This section determines the number of layers for which WTe2 (P6_3/mmc) has a band gap of 0.91 eV, with a tolerance of 0.01 eV. The calculations were done with FLEUR MaX-R8.1 at the LDA level. The crystal structures had been relaxed with rev-vdW-DF2 before these calculations. Calculations are available only at the following settings: 1, 2, 3 and 4 layers.

A first calculation at 4 layers yields 0.86 eV. Because the first run was made at an end setting and gave a value below the target, the search can continue on one side only. The next run uses 3 layers and gives 0.91 eV. This meets the target of 0.91 eV within the tolerance, and the search stops here.